Which of 11 crystals that contain aluminium has a density of 2.7 g/cm³, within 0.2 g/cm³? We calculate the density one candidate at a time with PET-OMAD-S in UPET 0.3.1.

The mean atomic mass is already known for each candidate and is listed below.

```
candidate,structure,mean atomic mass (u)
Al3InSb4,P-4m2,85.35
AlAg,CsCl type,67.43
Ga3AlAs4,R3m,66.98
Al2CdPt,P-3m1,90.36
AlIn,R-3m,70.90
V3Al2WC2,P3m1,51.83
Al4AsP3,I-42m,34.47
Al2PCl,R-3m,30.10
Al2Ga2PN3,Pm,33.30
AlGaPN,Pmm2,35.42
Al3Sb2P,I4/mmm,59.24
```

In earlier results for crystals that contain aluminium, candidates with a higher mean atomic mass were mostly those with a higher density. This informs which one we try next.

Our first calculation, for Al3InSb4, yields 4.7 g/cm³.

The value is above the target. The next candidate should have a lower mean atomic mass. Al3Sb2P has 59.24 u, and it gives 4.7 g/cm³.

The result is above the target. Next is Al2Ga2PN3, with a lower mean atomic mass of 33.30 u, giving 4.3 g/cm³.

To bring the value down, the search moves to a lower mean atomic mass and takes Al2PCl (30.10 u), which gives 2.7 g/cm³.

Al2PCl yields 2.7 g/cm³, close enough to 2.7 g/cm³. In all, four runs were needed.